# A target maximum zone-centre phonon frequency without LO shift among crystals that contain carbon

This search asks which of 11 crystals that contain carbon has a maximum zone-centre phonon frequency without LO shift of 741 cm⁻¹, within 20 cm⁻¹. We calculate the maximum zone-centre phonon frequency without LO shift with PET-OMAD-S in UPET, one candidate at a time. Earlier calculations give the mean nearest-neighbour distance of each candidate, listed below.

```
candidate,mean nearest-neighbour distance (Å)
Si4Ge2SnC3 (P3m1),2.01
HfVWC2 (R3m),2.12
Y3PbC (Pm-3m),2.63
CsTi2PC (P4mm),2.38
Ti2SiC (P2_1/m),2.16
Hf2SiC (Pmc2_1),2.31
SrCN2 (R-3m),1.58
Si5GeC4 (R3m),1.94
Si2GeSnC2 (P3m1),1.99
TiTaVC3 (I4mm),2.08
Zr4C3O (Cmmm),2.30
```

The search draws on a trend from earlier results: crystals that contain carbon with a larger mean nearest-neighbour distance mostly have a lower maximum zone-centre phonon frequency without LO shift.

1. First, we calculate Si2GeSnC2 and obtain 777 cm⁻¹.
2. Since the value is too high, we move to a larger mean nearest-neighbour distance and calculate Si4Ge2SnC3 (2.01 Å), which yields 764 cm⁻¹.
3. That is too high, so the next candidate has a larger mean nearest-neighbour distance: TiTaVC3, at 2.08 Å. It gives 741 cm⁻¹.

This crystal meets the target, and the search ends.